# Solution: the biaxial strain in the (0001) plane needed for a given mean nearest-neighbour distance of GeBi2Te4 (R3m)

We look for the biaxial strain in the (0001) plane that brings the mean nearest-neighbour distance of GeBi2Te4 (R3m) to 3.0461 Å, allowing a deviation of 0.0030 Å. Each run uses rVV10 in the unnamed code. Calculations can only be carried out at the following settings: -3, -1.5, 0, +1.5 and +3 %.

A first run is made at 0 %, and it gives 3.0761 Å. The value so far is too high. Since stretching a crystal usually moves its atoms apart, the next setting to try is -1.5 %, which gives 3.0609 Å. From a straight line through the two latest points, the target should be near -3.0 %. At -3 %, the nearest possible setting, we get 3.0464 Å. This is within the tolerance of the target, so the search ends here.